Goal: find the shear strain between [1-100] and [11-20] at which GaN (wurtzite) has a minimum direct gap of 1.755 eV (±0.010 eV). All runs used PBEsol in FLEUR MaX-R8.1. The crystal structures used here were relaxed with HSE06 first. Runs are only available at 0, +2.25, +4.5 and +6.75 %.

Starting at +2.25 %: 1.832 eV. That is too high, and one run doesn't tell which way to go, so I tried +6.75 %: 1.667 eV. Drawing a straight line through the last two results gives about +4.4 %. At +4.5 %, the closest setting, the result is 1.755 eV. This is within the tolerance, and the search is done.

All runs, in the order they were made:

```
strain (%),minimum direct gap (eV)
2.25,1.832
6.75,1.667
4.5,1.755
```